The task was to find, by calculation with PBEsol in VASP, the strain along [001] under uniaxial stress at which BaSrTi2O6 (Amm2) has a mean nearest-neighbour distance of 2.097 Å within 0.001 Å. Keep in mind that we can run it at -4.5, -3, -1.5 and 0 %, and at no other setting.

The first run, at 0 %, gave 2.067 Å.

Next comes -1.5 %, with a result of 2.078 Å. The reason for this choice is that the first run, at an end of the available settings, gave a value that was too low, which leaves only one side open.

Drawing a straight line through the last two results puts the target at roughly -4.1 %. The closest setting I could use was -4.5 %, and it gave 2.097 Å.

This result is close enough to 2.097 Å, so no further runs are needed. The search took three runs in total.

The runs described so far are listed below in the order they were made.

```
strain (%),mean nearest-neighbour distance (Å)
0,2.067
-1.5,2.078
-4.5,2.097
```